## Adjustment of strain along [001] under uniaxial stress to reach the required volume per atom of TiNbN2 (P4/mmm)

Objective: find the strain along [001] under uniaxial stress at which the volume per atom of TiNbN2 (P4/mmm) reaches 9.813 Å³, within 0.005 Å³. Method: LDA calculations in VASP 6.6.1. Runs are available only at the following settings: -0.5, 0, +0.5 and +1 %.

Run 1 at 0 %: 9.776 Å³.

Value so far: too low. Known behaviour: stretching a crystal usually gives it more volume. Next setting: +1 %, result 9.847 Å³.

From a straight line through the two latest results, the target falls at roughly +0.52 %. The closest available setting is +0.5 %. It yields 9.812 Å³.

The result meets the target of 9.813 Å³ within tolerance. The search ends after three runs.